### The strain along [001] under uniaxial stress at which SrHgPBr (Pmm2) attains a given uniaxial stress

Calculations with PBE in the unnamed code serve to find the strain along [001] under uniaxial stress at which the uniaxial stress of SrHgPBr (Pmm2) equals -0.3 GPa within 0.1 GPa. No settings other than -2, -1, +1 and +2 % were accessible to the calculations.

Starting at +1 %, the result is 0.3 GPa. The result is too high, and because more stretching needs more tensile stress, the search moves to -2 %, where the value is -0.6 GPa. A straight line through the last two runs reaches the target at about -1.0 %. The nearest available setting, -1 %, gives -0.3 GPa. This lies within the tolerance, and the search ends after three runs.